## Protocol: selecting one of the crystals that contain calcium by its mean nearest-neighbour distance

Using VASP with TPSS, I determine which of 9 crystals that contain calcium has a mean nearest-neighbour distance of 2.62 Å, to within 0.03 Å, by calculating one candidate after another. Known beforehand is the mean atomic mass of each candidate, as listed here:

| candidate | mean atomic mass (u) |
|---|---|
| Ca2TiPbO6 (P4/mmm) | 43.1 |
| Ca3SnO (Pm-3m) | 51.0 |
| CaZrTiPbO6 (F-43m) | 48.2 |
| CaRu2Ge2 (I4/mmm) | 77.5 |
| CaAl2 (cubic Laves) | 31.3 |
| CaPbTe2 (P4/mmm) | 125.6 |
| CaPt2 (cubic Laves) | 143.4 |
| CaZrO3 (cubic perovskite) | 35.9 |
| CaZrSb2 (R-3m) | 93.7 |

For crystals that contain calcium, earlier results show the mean atomic mass and the mean nearest-neighbour distance mostly rising together: a higher mean atomic mass, a larger mean nearest-neighbour distance. I choose the candidates with this in mind. Run 1: Ca2TiPbO6, with a mean nearest-neighbour distance of 2.13 Å. The last value is too low. I continue with CaZrSb2, whose mean atomic mass of 93.7 u is higher, and get 3.00 Å. From a straight line through the previous two points, I expect the target at a mean atomic mass of roughly 71.6 u. I calculate CaRu2Ge2 (77.5 u), the nearest one left, and obtain 2.60 Å. That matches the target of 2.62 Å within the tolerance, and I stop after three runs.